# On the biaxial strain in its plane at which Mo3Se5S (single layer) attains a set band gap

For Mo3Se5S (single layer), the biaxial strain in its plane is varied until the band gap equals 1.348 eV within 0.010 eV. All runs use PBE in Quantum ESPRESSO. Calculations are possible at -0.75, 0, +0.75 and +1.5 % and at no other setting.

The search begins at 0 %, which gives 1.493 eV. This lies above the target. For a second point, the run at +1.5 % gives 1.352 eV. The target is reached within the tolerance, and the search is stopped.